## Finding a crystal with a given effective electron mass among crystals that contain vanadium

Among 13 crystals that contain vanadium, we look for an effective electron mass of 1.502 mₑ within 0.080 mₑ. Candidates are run one after another with PBEsol in GPAW.

Below, each candidate is listed with its band gap from earlier calculations.

```
candidate  structure  band gap (eV)
SrCaScVO6        I-4            1.5
Lu2NbVO8          C2            2.6
MgV2O6          C2/m            2.5
VTlC2            R3m            0.3
VAlC2         P6_3mc            0.6
YV2BiO8          I-4            2.3
TaV2BiO10         P4            0.5
VZn2BO6           R3            2.2
TaVO5         P2_1/m            1.5
Li2VCuS4       P-42m            1.2
NbVO5           P2/m            1.1
V2Cd2O7        Fd-3m            1.4
V2O5            C2/m            1.5
```

Guiding the search is a trend seen earlier in crystals that contain vanadium, whose members with a larger band gap mostly show a larger effective electron mass.

The first candidate is YV2BiO8, with an effective electron mass of 2.217 mₑ. Too high. Moving to a smaller band gap, we try SrCaScVO6 (1.5 eV) and get 1.074 mₑ. Since the result falls short, the next pick has a larger band gap: VZn2BO6 at 2.2 eV, yielding 1.527 mₑ. That matches the target of 1.502 mₑ, and the search among crystals stops here.